Finding the biaxial strain in the (10-10) plane at which Si2GeC (P3m1) reaches a wanted mean nearest-neighbour distance

At which biaxial strain in the (10-10) plane does the mean nearest-neighbour distance of Si2GeC (P3m1) reach 2.042 Å, within 0.001 Å? We answer this with PBE calculations in GPAW 26.7.0. Runs can be performed at -2, -1, 0, +1 and +2 %, but not at any intermediate setting.

A first run at 0 % gives 2.053 Å.

Because stretching a crystal usually moves its atoms apart, a value that is too high points toward -1 %. That run gives 2.042 Å. That result meets the target of 2.042 Å within the tolerance, and we stop after two runs.